## Which biaxial strain in the plane normal to [001] gives HfSi2 (Cmcm) the wanted shortest interatomic distance?

The question here is at which biaxial strain in the plane normal to [001] the shortest interatomic distance of HfSi2 (Cmcm) reaches 2.446 Å, within 0.001 Å. Calculations with PBE in the unnamed plane-wave code answer it. One thing to be aware of is that the setting cannot be varied freely. Runs are possible at -4.98, -4.33, -3.92, -3.18 and 0 % and at no other values.

At −3.92 %, the starting point, the result is 2.436 Å.
Since the result falls short and one run says nothing about the direction, the next step is simply a test at −3.18 %. That gives 2.431 Å.
If the value changed linearly, the target would be reached near −5.40 %. So the next run is at −4.98 %, the nearest setting available, giving 2.446 Å.
Since this is within the tolerance, the search is finished, with three runs in total.

If it helps, this table lists each run from the first to the last.

```
strain (%)  shortest distance (Å)
−3.92                       2.436
−3.18                       2.431
−4.98                       2.446
```